### A screen of crystals of space group P2 for a given electronic permittivity

We search among 10 crystals of space group P2 for one with an electronic permittivity of 2.761. A difference of 0.080 is allowed. Each candidate is calculated in turn with r2SCAN in the unnamed code.

We already have the band gap for all candidates from earlier calculations. They are listed below.

```json
[
  {"candidate": "TaNbIn2O8", "band gap (eV)": 3.9},
  {"candidate": "TaNbBi2O8", "band gap (eV)": 2.7},
  {"candidate": "Zr2Si3GeO12", "band gap (eV)": 5.0},
  {"candidate": "HfSn3O8", "band gap (eV)": 3.0},
  {"candidate": "HfSiO4", "band gap (eV)": 5.3},
  {"candidate": "SnSiO4", "band gap (eV)": 2.9},
  {"candidate": "SiGeO4", "band gap (eV)": 5.1},
  {"candidate": "Sc2TaNbO8", "band gap (eV)": 4.2},
  {"candidate": "LuTa2InO8", "band gap (eV)": 4.2},
  {"candidate": "TaNbGa2O8", "band gap (eV)": 3.8}
]
```

We choose the next candidate with a rule from earlier results. For crystals of space group P2, the electronic permittivity is mostly lower when the band gap is larger.

The search begins with HfSn3O8, which gives 4.216. This is too high. So we pick a crystal with a larger band gap: LuTa2InO8, with 4.2 eV. It gives 4.413. Against the rule of thumb, LuTa2InO8 takes us away from the target. The band gap is not the only factor. The search continues. The next candidate, SiGeO4, has a larger band gap, namely 5.1 eV, since the last result was too high. Its value is 2.637. A linear estimate through the two most recent results gives a band gap of about 5.0 eV. Of the candidates still available, Zr2Si3GeO12 lies nearest at 5.0 eV, and its result is 2.783. It is within the tolerance, so the search ends with this crystal.